Which biaxial strain in the (001) plane brings the density of SrHF (half-Heusler) to 3.564 g/cm³? We accept anything within 0.007 g/cm³. To find out, we run LAK in VASP. There are runs at -1.5, -0.75, 0, +0.75 and +1.5 %. Those are the only settings we can use.

Start with 0 %. The value comes out at 3.595 g/cm³.

Right now we are too high. From physics, stretching a crystal usually lowers its density. So the next run should use +0.75 %. That run gives 3.560 g/cm³.

That result falls inside the tolerance. The search ends here, with two runs in total.